**Selection among crystals of space group P1 that contain phosphorus by band gap**

To identify which of 15 crystals of space group P1 that contain phosphorus has a band gap of 0.568 eV within 0.070 eV, we compute the band gap of individual candidates sequentially with r2SCAN in the unnamed plane-wave code. The volume per atom of each candidate, known from earlier calculations, is listed below.

| candidate | volume per atom (Å³) |
|---|---|
| Mg2GeSnAs3P | 25.45 |
| Al5Ga2InAs2P6 | 21.66 |
| B3PC6N2 | 6.66 |
| PtSn3P2 | 22.95 |
| Cd2SiGeAs3P | 23.87 |
| Al2In4SbAs3P2 | 26.49 |
| PtPb3P2 | 25.60 |
| AlIn5SbAs3P2 | 27.52 |
| Ga6In6Sb9As2P | 30.05 |
| AlGaIn4As4P2 | 25.54 |
| AlGa4Sb3AsP | 25.74 |
| AlGaInP3 | 22.07 |
| AlGa10InAs2P10 | 21.30 |
| GaIn5As2P4 | 25.61 |
| AlGaIn2AsP3 | 23.58 |

Earlier results for crystals of space group P1 that contain phosphorus show that those with a larger volume per atom mostly have a smaller band gap. This tendency guides the choice of candidates. We begin with Ga6In6Sb9As2P, for which the band gap comes out as 0.000 eV. The value lies below the target. The next candidate, Mg2GeSnAs3P, has a smaller volume per atom of 25.45 Å³ and gives 1.313 eV. The linear estimate based on the preceding two results gives a volume per atom of roughly 28.06 Å³. We therefore calculate AlIn5SbAs3P2 (27.52 Å³), the closest remaining candidate, and obtain 0.555 eV. Its result meets the target of 0.568 eV, so this is the crystal that was looked for.